# Searching crystals of space group P-43m for a target band gap

Which of 9 crystals of space group P-43m has a band gap of 0.497 eV, within 0.060 eV? The band gap is determined for one candidate at a time with FLEUR using PBEsol. Structural relaxation preceded the calculations and was performed with PBE.

The table below gives the mean atomic mass of each candidate, which is known beforehand.

| candidate | mean atomic mass (u) |
|---|---|
| GaIn3As4 | 89.23 |
| GaIn3Bi4 | 156.26 |
| GaIn3P4 | 67.26 |
| GaIn3Sb4 | 112.65 |
| KLi7O4 | 12.64 |
| Si4GeC3 | 27.63 |
| B4P3N | 18.77 |
| Al3GaP4 | 34.32 |
| B4Sb3As | 60.43 |

Earlier results for crystals of space group P-43m show that those with a higher mean atomic mass mostly have a smaller band gap, and this trend guided the choice of candidates.

1. The first candidate is Al3GaP4, whose band gap comes out as 1.539 eV.
2. As the result exceeds the target, the search turns to a crystal with a higher mean atomic mass, namely GaIn3P4 (67.26 u), and obtains 0.536 eV.

This crystal is therefore the one that was sought, and the search ended there.